At which share of Mg replaced by Cd does the lattice parameter c of MgCu2 (I4_1/amd) come to 7.0770 Å, within 0.0050 Å? The question is addressed by calculations with MACE-MPA-0, carried out in MACE. Runs can be carried out at 0, 25, 50, 75 and 100 %, and at no other settings.

A first calculation is made at 0 % and gives 7.0447 Å. Because the opening run at the extreme end of the range already produced a value below the target, the search could move in one direction only. At 25 % the result was 7.0564 Å. According to a linear estimate from the last two runs, the target lies at about 69 %. A run at the nearest available setting, 75 %, gives 7.0892 Å. Drawing a straight line through the two most recent results puts the target near 56 %. The closest setting that can be used, 50 %, yields 7.0663 Å. The target 7.0770 Å falls between the results for 50 % and 75 %, which are adjacent settings. Both miss the tolerance. Closest: 50 %, at 7.0663 Å. A straight line between the two results crosses the target near 62 %.